Suppose we want the transverse strain of TaP (I4_1md) to be 0.236 %, give or take 0.050 %. What strain along [001] under uniaxial stress is needed? Calculations with r2SCAN+rVV10, using the unnamed code, will tell us. You cannot pick any setting you like, though. A run can be carried out at -2, -1, +1 and +2 % only.

Starting at -2 %, we obtain 0.512 %. With the value currently too high, we can use the fact that a crystal that is stretched in one direction usually shrinks across it. This points us to +1 %, which gives -0.261 %. Using a linear estimate based on the last two runs, the target should lie at about -0.9 %. We try -1 %, the nearest available setting, which gives 0.261 %. That is close enough to the target of 0.236 %, and we can stop.